Which biaxial strain in the (10-10) plane gives LuScTi2O6 (P-3m1) a volume per atom of 12.10 Å³, within 0.02 Å³? Calculations with SevenNet-l3i5, carried out in SevenNet, settle this. Runs can be carried out at 0, +0.8, +1.6 and +2.4 %, and at no other setting.

At 0 %, the first calculation gives 12.04 Å³. So far the value is too low. The relevant fact is that stretching a crystal usually gives it more volume. Accordingly, +0.8 % is tried next. Its result is 12.13 Å³. Between 0 % and +0.8 % there is no further setting to try. The target of 12.10 Å³ lies between their results, yet both miss the tolerance. The nearer result, 12.13 Å³, belongs to +0.8 %. A linear estimate puts the crossing at about +0.53 %.